## Finding the biaxial strain in the (100) plane that gives PdSn (Pnma) a target strain normal to the plane

To find the biaxial strain in the (100) plane that brings the strain normal to the plane of PdSn (Pnma) to −2.646 % (within 0.300 %), I ran a series of PBEsol calculations with CP2K 2026.2. For this one, runs can be done at -2, -1, +1 and +2 % and nowhere in between.

Starting at −2 %, the run gives 2.752 %. At this point the result is too high. The physics helps here: a crystal that is stretched in a plane usually gets thinner across it. So +1 % is the sensible next step, and it returns −1.282 %.

From the last two results, a straight line hits the target at roughly +2.0 %. The nearest setting, +2 %, gives −2.587 %. That meets the target within the tolerance, and the search ends here.